Using r2SCAN in GPAW 26.7.0, we searched for the biaxial strain in the (001) plane giving a volume per atom of 21.21 Å³ for Ga2AsP (P-4m2), to within 0.04 Å³. The search was limited to the settings for which runs were possible, namely -3, -2, -1 and 0 %.

The first run, at 0 %, gave 21.69 Å³. The result so far was too high. It is known that stretching a crystal usually gives it more volume, so -2 % was chosen next and gave 21.20 Å³. The value was within the tolerance, which ended the search.